The question is which of 14 crystals that contain indium reaches a Debye temperature of 321.16 K, with a tolerance of 20.00 K. Candidates are calculated individually with PBEsol in VASP.

For each candidate, the mean nearest-neighbour distance from earlier calculations is given below.

```
candidate           mean nearest-neighbour distance (Å)
AlInCu2Te4 (I-4)                                 2.5951
YScInN3 (P2/m)                                   2.3072
Sc2Al2InN5 (C2/m)                                2.0995
In2O3 (R-3c)                                     2.1331
Al2GaIn3As3P3 (Cm)                               2.4700
InB2AsP2 (P3m1)                                  2.0937
Al3InSb4 (P-4m2)                                 2.6923
GaIn2P3 (I-4m2)                                  2.4600
TiIn3N4 (Pm-3m)                                  2.2864
Y6GaInC2 (Fm-3m)                                 2.6184
In3BP4 (P-43m)                                   2.2292
Al3InB2N6 (P1)                                   1.7122
In4As3P (Pmm2)                                   2.5951
Ga2InN3 (P3m1)                                   1.9679
```

The candidates are crystals that contain indium. For such crystals that contain indium, earlier results link a larger mean nearest-neighbour distance with a lower Debye temperature in most cases. The choice relies on this link. Starting with In2O3, the result is 422.94 K. To bring the value down, TiIn3N4 is calculated next, with a larger mean nearest-neighbour distance of 2.2864 Å. It yields 499.77 K. Against the trend, TiIn3N4 moves the result away from the target. The search continues, with mean nearest-neighbour distance treated as a guide rather than a rule. Since the value is above the target, a crystal with a larger mean nearest-neighbour distance is chosen next. This is AlInCu2Te4 (2.5951 Å), which gives 218.75 K. Fitting a straight line to the last two points gives a target mean nearest-neighbour distance near 2.4826 Å. Al2GaIn3As3P3, with 2.4700 Å, is the nearest candidate left and gives 322.59 K. This crystal is the one that was looked for, and the search ends here.